The question addressed here is at which strain along [111] under uniaxial stress the transverse strain of TiN (rock salt) reaches 0.380 %, within 0.060 %, and it is answered by MEAM calculations in LAMMPS. Calculations are available only at -2, -1, +1 and +2 %, so the answer can be given only in terms of these settings.

The first run, at −2 %, gives 0.551 %. The present value is too high. Given that a crystal that is stretched in one direction usually shrinks across it, the appropriate step is towards −1 %, and the run at that setting returned 0.268 %. The search ends without a setting that meets the tolerance. The target of 0.380 % lies between the results at the neighbouring settings −2 % and −1 %, yet neither comes close enough, the nearer being −1 % with 0.268 %. A straight line between the two results would reach the target at about −1.4 %.